### The biaxial strain in the (0001) plane at which W4SeS7 (P3m1) attains a chosen minimum direct gap

Here the question is at which biaxial strain in the (0001) plane the minimum direct gap of W4SeS7 (P3m1) comes to 1.25 eV (within 0.02 eV). Calculations with LDA in SIESTA 5.4.2 provide the answer. All structures were taken from an earlier relaxation with PBE+D3(BJ). Runs are available at 0, +0.8, +1.6 and +2.4 % and at no other settings.

At 0 %, the starting point, the result is 1.49 eV. Because the first run was already at a limit of the range and came out too high, the remaining choices all fall on one side. +1.6 % was next in line and produced 1.25 eV. This meets the target of 1.25 eV within the tolerance, which concludes the search.